Among 11 crystals that contain germanium, we look for one whose minimum optical phonon frequency equals 277.7 cm⁻¹ within 4.0 cm⁻¹. The unnamed code calculates the minimum optical phonon frequency at the r2SCAN level for one candidate at a time. The mean atomic mass is known beforehand for each candidate:

```
candidate   structure  mean atomic mass (u)
GePbP2          I-42d                 85.44
TiTaSi2Ge2       F222                 71.71
Si2GeSn           R3m                 61.88
Mg2SiGeN4         I-4                 25.67
RuSiGe         P4/nmm                 67.26
Si4Ge5Pb        I-4m2                 68.27
Ge3C             P3m1                 57.48
ZrHfGe2O8         I-4                 45.25
Ge2CO6             C2                 28.14
BeGeAs2         I-42d                 57.87
Li2CdGeSe4      I-42m                 64.35
```

Earlier results show a trend within crystals that contain germanium. A higher mean atomic mass mostly comes with a lower minimum optical phonon frequency, which points to the next candidate.

The search begins with Li2CdGeSe4. Its minimum optical phonon frequency comes out at 56.5 cm⁻¹.

To raise the value, we pick a crystal with a lower mean atomic mass, Mg2SiGeN4 at 25.67 u. It gives 275.5 cm⁻¹.

This crystal fits the target of 277.7 cm⁻¹, and the search stops here.